The density of CoCu2 (I4/mmm) should come to 9.38 g/cm³, within 0.01 g/cm³. Runs with PBEsol in VASP search for the biaxial strain in the (110) plane that gives it. The only available settings are -1, 0, +1 and +2 %.

The first run, at +2 %, gives 9.25 g/cm³. The value so far is too low. Since stretching a crystal usually lowers its density, the next run uses 0 %, which gives 9.33 g/cm³. The linear estimate from the last two runs is about -1.3 %, so the next run is at -1 %, the nearest setting: 9.38 g/cm³. This is within tolerance of the target, so the search ends.